Which of 12 point defects in crystals that contain selenium reaches a change in volume per atom of 4.38 %, within 0.20 %? We compute candidates one by one using r2SCAN in the unnamed plane-wave code.

Earlier calculations supply the distance to the site's neighbours of the candidates. They appear in the following table.

```
candidate   crystal structure                                                                 defect  mean distance to neighbours (Å)
ZnCu2SiSe4                I-4                                             Au-doped, cell of 32 atoms                            2.554
ZnCd3SeS3                Ima2                                             Au-doped, cell of 32 atoms                            2.510
Mg4P2Se                P4/mmm                                             Cl-doped, cell of 28 atoms                            2.717
NiCu2SnSe4                I-4                                             Ga-doped, cell of 32 atoms                            2.440
Zn6TeSe3S2                 P2                                              P-doped, cell of 24 atoms                            2.348
Se                     P3_121  Cl-doped, −2.25% biaxial strain in the (0001) plane, cell of 27 atoms                            2.582
KNi2Se2                I4/mmm                                             Mg-doped, cell of 25 atoms                            2.534
TiSe                NiAs type                                             Te-doped, cell of 36 atoms                            2.755
SrCuSeF                P4/nmm                                                               12.5% Na                            2.332
Zn2SeS                   P3m1                                             Cd-doped, cell of 36 atoms                            2.555
Ag3SeNO3                  R3c                                             Sn-doped, cell of 32 atoms                            1.987
Zn5TeSe4                I-4m2                                                                 10% Sb                            2.917
```

Among point defects in crystals that contain selenium, a larger distance to the site's neighbours mostly goes with a larger change in volume per atom, according to earlier results. The search uses this to pick candidates.

1. Starting candidate Sn-doped Ag3SeNO3. Result: -0.61 %.
2. Since the value is too low, we try Cl-doped Mg4P2Se, which has a larger distance to the site's neighbours (2.717 Å). Result: -0.44 %.
3. Too low. We pick Zn5TeSe4 with 10% Sb with a larger distance to the site's neighbours of 2.917 Å and obtain 4.50 %.

That matches 4.38 %, and the search ends with this crystal after three runs.